The goal is a mean nearest-neighbour distance of 2.414 Å, within 0.020 Å. There are 13 crystals that contain platinum to choose from, and each is calculated with r2SCAN in VASP only when needed.

For every candidate, the mean atomic mass is already available:

<table>
<tr><th>candidate</th><th>structure</th><th>mean atomic mass (u)</th></tr>
<tr><td>CoNi2Pt3Si3</td><td>I-4m2</td><td>94.0</td></tr>
<tr><td>NiPtGe2</td><td>Pm</td><td>99.8</td></tr>
<tr><td>Hf4AlGaPt2</td><td>Pmmm</td><td>150.1</td></tr>
<tr><td>TiPtGe2</td><td>Pmc2_1</td><td>97.1</td></tr>
<tr><td>HfPtSn2Se8</td><td>C2/m</td><td>103.6</td></tr>
<tr><td>Pt6SiSn2</td><td>P-6</td><td>159.6</td></tr>
<tr><td>Pd3Pt2Si3Ge2</td><td>P3m1</td><td>93.9</td></tr>
<tr><td>BaPt</td><td>NiAs type</td><td>166.2</td></tr>
<tr><td>LiPt7</td><td>Fm-3m</td><td>171.6</td></tr>
<tr><td>TiFeNiPt</td><td>P4mm</td><td>89.4</td></tr>
<tr><td>ZnPt</td><td>R-3m</td><td>130.2</td></tr>
<tr><td>BaPt4O8</td><td>R-3m</td><td>80.4</td></tr>
<tr><td>MnPtSn</td><td>P4_2/mmc</td><td>122.9</td></tr>
</table>

Earlier results for crystals that contain platinum show that those with a higher mean atomic mass mostly have a larger mean nearest-neighbour distance, and this guides the choice.

As a first candidate, HfPtSn2Se8 gives 2.596 Å. The result is too high, so the search moves to a lower mean atomic mass. For BaPt4O8, with 80.4 u, the value is 2.099 Å. Drawing a straight line through the last two results gives a mean atomic mass of about 95.1 u. The closest remaining candidate is CoNi2Pt3Si3, at 94.0 u, which gives 2.395 Å. The search among the candidates therefore ends with this crystal, whose result lies within the tolerance.